A screen of crystals of space group Pmn2_1 for a chosen formation energy

Which of 9 crystals of space group Pmn2_1 has a formation energy of −0.54 eV/atom, within 0.06 eV/atom? Candidates were calculated one after another with LDA in SIESTA.

As a starting point, the following table gives the mean nearest-neighbour distance of each candidate from earlier calculations.

```
candidate  mean nearest-neighbour distance (Å)
PtIrSiGe                                2.4295
MgZn2S3                                 2.3309
PdPtSiGe                                2.4614
CoNiSi2                                 2.2434
Li2CdSiO4                               1.7729
NiPtSi2                                 2.3290
WSnO5                                   1.8804
PdIrSi2                                 2.3802
NiRuSi2                                 2.3152
```

For crystals of space group Pmn2_1, earlier results indicate that the formation energy is mostly higher where the mean nearest-neighbour distance is larger. This served as a guide in the search.

1. We began with MgZn2S3, whose formation energy comes out as −1.09 eV/atom.
2. Being too low, the value calls for a larger mean nearest-neighbour distance. For PdPtSiGe, with 2.4614 Å, the result is −0.56 eV/atom.

Since its value matches the target of −0.54 eV/atom within the tolerance, this crystal is the one that was looked for.